# The film height of Ge2PBr (single layer) as a function of biaxial strain in its plane

The question for Ge2PBr (single layer) is at which biaxial strain in its plane its film height reaches 8.551 Å, within 0.010 Å. We answer it with PBE calculations in GPAW 26.7.0. It is worth keeping in mind that the runs are limited to a fixed set of settings, namely -2.4, -1.2, 0, +1.2 and +2.4 %.

We start at 0 % and obtain 8.652 Å.

The result is too high, but from one point we cannot yet see the direction. A second run at +2.4 % gives 8.548 Å. This result is close enough to the target of 8.551 Å, and the search stops after two runs.